The problem is to find the strain along [001] under uniaxial stress at which the uniaxial stress of FeNi (P4/mmm) reaches -5.814 GPa, within 0.600 GPa. Calculations with PBEsol in SIESTA 5.4.2 are used to answer it. Calculations are available only at the following settings: -2.4, -1.2, +1.2 and +2.4 %.

Starting at -1.2 %, we obtain -2.944 GPa. Because more stretching needs more tensile stress, a result that is too high tells us on which side of the current setting to look. The next run uses -2.4 % and yields -5.569 GPa. This value is close enough to -5.814 GPa, and the search is complete after two runs.